**Search among crystals of space group C2 that contain oxygen for a given effective electron mass**

Which of 10 crystals of space group C2 that contain oxygen has an effective electron mass of 0.522 mₑ, within 0.060 mₑ? The effective electron mass is calculated with PBEsol in SIESTA, one candidate at a time. Relaxation of the crystal structures was done first, with PBE.

From earlier calculations, the candidates have the following values of minimum direct gap:

| candidate | minimum direct gap (eV) |
|---|---|
| CdSi2SnO7 | 2.582 |
| ScGaSi2O7 | 3.886 |
| Si3SnO8 | 3.376 |
| Zr6SiGeO16 | 3.994 |
| ScInSi2O7 | 3.334 |
| Zr6HfGeO16 | 4.091 |
| LaScSi2O7 | 4.685 |
| TaNbAg2O6 | 1.497 |
| LuScSi2O7 | 4.661 |
| MgHfSi2O7 | 4.716 |

Earlier results for crystals of space group C2 that contain oxygen show that those with a larger minimum direct gap mostly have a larger effective electron mass. This guides the choice among the candidates. The first candidate is Zr6HfGeO16, with an effective electron mass of 1.574 mₑ. To lower the result, a crystal with a smaller minimum direct gap is taken: CdSi2SnO7 (2.582 eV). Its result is 0.351 mₑ. Too low, so the search moves to a larger minimum direct gap. The choice is ScInSi2O7, with 3.334 eV, which gives 0.521 mₑ. Its result meets the target of 0.522 mₑ within the tolerance, and the search among the crystals ends.